Here is how I looked for the biaxial strain in the (010) plane that brings the density of Li5BrCl4 (Immm) to 2.47 g/cm³, within 0.01 g/cm³. All runs used PBEsol in CP2K 2026.2. Keep in mind that the calculations can only be done at -1.2, 0, +1.2 and +2.4 %.

Starting at +2.4 %, the calculation gave 2.38 g/cm³.

With the current value too low, and given that stretching a crystal usually lowers its density, the sensible next step was +1.2 %. It produced 2.43 g/cm³.

The last two runs, joined by a straight line, point to roughly +0.2 %. I used 0 %, the closest available, and it gave 2.47 g/cm³.

This lands close enough to the target of 2.47 g/cm³, and the search ended after three runs.